Calculations with PET-MAD-S 1.6 in UPET were used to find the biaxial strain in the (001) plane at which LaSF (P4/nmm) has a volume per atom of 19.66 Å³, within 0.04 Å³. The settings at which runs are possible are limited to -1.5, 0, +1.5 and +3 %.

A first run was made at 0 % and gave 19.12 Å³. The run so far gave a value that is too low, and stretching a crystal usually gives it more volume. This points towards +1.5 %, which was run next and gave 19.40 Å³. By a linear estimate through the last two runs, about +2.9 % would be needed. At +3 %, the nearest setting available, 19.65 Å³ was obtained. The target of 19.66 Å³ is met within the tolerance, so no further runs were needed.

A complete list of the runs is given below, in chronological order.

| strain (%) | volume per atom (Å³) |
|---|---|
| 0 | 19.12 |
| 1.5 | 19.40 |
| 3 | 19.65 |